The question is which of 16 crystals that contain germanium reaches a degree of spin polarisation near the Fermi level of 44.89 % to within 2.00 %. Candidates are calculated one after another with LDA in VASP. The crystal structures had been relaxed beforehand with PBEsol.

Known mean atomic mass of the candidates:

```
candidate,structure,mean atomic mass (u)
Co3RuSi3Ge,R3,54.3
Co4PtGe,P-6m2,83.9
LaCrGe3,P6_3/mmc,81.8
Co3NiSiGe,P3m1,56.0
Co3Si2Ge,Cmmm,50.9
Mn2IrGe,F-43m,93.7
CoPdGe,P4/nmm,79.3
Fe3Ge,P6_3/mmc,60.0
Fe6PtGe,P4/mmm,75.3
FeGe,P6/mmm,64.2
Fe6CoGe,P4/mmm,58.3
GaCo4Ge3,R3,65.4
Mn2Co2SiGe,P-6m2,54.7
MgMnGe,P4/nmm,50.6
MnGe,P2_13,63.8
Co4NiGe,P-6m2,61.2
```

Among crystals that contain germanium, earlier calculations indicate that a higher mean atomic mass usually goes with a higher degree of spin polarisation near the Fermi level, and the search is guided accordingly.

The calculation of Co3NiSiGe, as first candidate, yields 4.08 %. This is too low, so a crystal with a higher mean atomic mass is taken next: CoPdGe, with 79.3 u. It gives 43.53 %. That identifies the crystal in question, and the search stops here.